The task: find the strain along [0001] under uniaxial stress at which YAlO3 (R32) has a band gap of 4.02 eV, give or take 0.01 eV. Calculations with PBEsol, run in Quantum ESPRESSO 7.5, will answer it. You cannot pick any value you like here. Runs are possible at -3, -2, -1 and 0 %, and at no other settings.

As a first run, we take -3 %. This gives 3.94 eV. At this point the search has one direction open: the first run used an end setting and its value was too low. So -1 % is next, and it gives 4.09 eV.

A straight line through the last two runs reaches the target at about -1.9 %. The nearest available setting is -2 %, which gives 4.02 eV. We are now within the tolerance, which ends the search after three runs.